For SiGe (wurtzite), the biaxial strain in the (0001) plane is varied until the density is 3.959 g/cm³ within 0.010 g/cm³. All runs use Tersoff in LAMMPS 22 Jul 2025. The available settings are limited to -2.4, -1.6, -0.8 and 0 %.

The search starts at 0 %, with a result of 3.931 g/cm³. The current value is too low. It is known that stretching a crystal usually lowers its density. The next setting is therefore -0.8 %, giving 3.980 g/cm³. No available setting gives 3.959 g/cm³ within the tolerance. It falls between the results for -0.8 % and 0 %, and the closer of these is -0.8 %, with 3.980 g/cm³. Linear interpolation suggests about -0.46 %.